### Which of the crystals of space group Cm meets a set effective electron mass

The aim was to find which of 12 crystals of space group Cm had an effective electron mass of 0.24 mₑ, within 0.03 mₑ. The effective electron mass was calculated for one candidate at a time with PBE in ABINIT 10.8.3. Earlier calculations had already given the band gap for every candidate. These values are shown in the table.

| candidate | band gap (eV) |
|---|---|
| Sc2AlGaO6 | 2.79 |
| Sc2AlInN4 | 1.33 |
| AlGa5N6 | 2.08 |
| Al2GaInP4 | 1.26 |
| AlGa2InSe6 | 0.45 |
| GaIn3P4 | 0.48 |
| MgCd7Te5Se3 | 0.60 |
| Ga2AsP | 0.80 |
| CsRbSnI4Br2 | 0.65 |
| NaLi2C3N3O3 | 4.68 |
| Sc2SiGeO7 | 4.41 |
| ScAlGa2O6 | 2.71 |

For crystals of space group Cm, earlier results indicated that the effective electron mass was mostly larger when the band gap was larger. Candidates were picked on that basis.

The first candidate was Sc2SiGeO7, with a calculated effective electron mass of 2.38 mₑ. Too high. A smaller band gap was sought, and AlGa2InSe6, at 0.45 eV, gave 0.16 mₑ. The last two results, joined by a straight line, pointed to a band gap of about 0.59 eV. Among the remaining crystals, MgCd7Te5Se3 was closest at 0.60 eV, giving 0.07 mₑ. The rule of thumb failed for MgCd7Te5Se3, whose result lay further from the target. The band gap was therefore not the whole story, and the search proceeded. Since the value fell short of the target, Al2GaInP4 was chosen for its larger band gap of 1.26 eV. Its result was 0.22 mₑ. This was the crystal sought, and the search for 0.24 mₑ ended after four runs.